Using MACE-MPA-0 in MACE 0.3.16, we look for the biaxial strain in the (010) plane that brings the density of TiSi (Pnma) to 4.207 g/cm³, within 0.010 g/cm³. We treat the settings as a discrete list: -1.5, 0, +1.5 and +3 %. A run at any value outside this list is not possible.

The first run, at +3 %, gives 4.130 g/cm³.

So far the result is too low. We know that stretching a crystal usually lowers its density. This points us to 0 %, and the run there gives 4.284 g/cm³.

The last two runs, joined by a straight line, put the target at about +1.5 %. We take +1.5 % as the nearest setting and find 4.204 g/cm³.

We are now within the tolerance, so no further run is needed. The search takes three runs in total.